Setting the lattice parameter a of Al2CoNi (P4/mmm) by pressure

The target is a lattice parameter a of 2.780 Å for Al2CoNi (P4/mmm), within 0.003 Å. To find the pressure that gives it, runs with LDA in Quantum ESPRESSO were made. Calculations can only be run at 0, 4, 8, 12 and 16 GPa.

With the first setting, 0 GPa, the value is 2.796 Å. It is known that pressure usually shortens the lattice parameters. As the current value is too high, the next setting is 4 GPa, and it gives 2.779 Å. The target is reached at 4 GPa, with 2.779 Å.